**A target bulk modulus among crystals of space group Cm**

Target: a bulk modulus of 34.8 GPa, within 5.0 GPa. Candidates: 9 crystals of space group Cm. Each is calculated in turn with PET-OMat-S in UPET. Known values of the mean nearest-neighbour distance, from earlier calculations:

```json
[
  {"candidate": "AlGaInSb3", "mean nearest-neighbour distance (Å)": 2.72},
  {"candidate": "Ge3Sn2Te4Se", "mean nearest-neighbour distance (Å)": 2.85},
  {"candidate": "Al4BiSb3", "mean nearest-neighbour distance (Å)": 2.71},
  {"candidate": "Si4GeSn2C5", "mean nearest-neighbour distance (Å)": 1.98},
  {"candidate": "Mg5HgTe5S", "mean nearest-neighbour distance (Å)": 2.71},
  {"candidate": "Al2Ga4As3P3", "mean nearest-neighbour distance (Å)": 2.41},
  {"candidate": "HfTi3ZnAu", "mean nearest-neighbour distance (Å)": 2.82},
  {"candidate": "Ge2SnTe2Se", "mean nearest-neighbour distance (Å)": 2.80},
  {"candidate": "Nb4VC2N3", "mean nearest-neighbour distance (Å)": 2.14}
]
```

Earlier results for crystals of space group Cm show that those with a larger mean nearest-neighbour distance mostly have a lower bulk modulus. This guides the choice of candidate.

1. The search starts with Al2Ga4As3P3, which gives 69.2 GPa.
2. That is too high, so the next candidate has a larger mean nearest-neighbour distance: Mg5HgTe5S, at 2.71 Å. It gives 35.8 GPa.

A match. Search finished after two runs.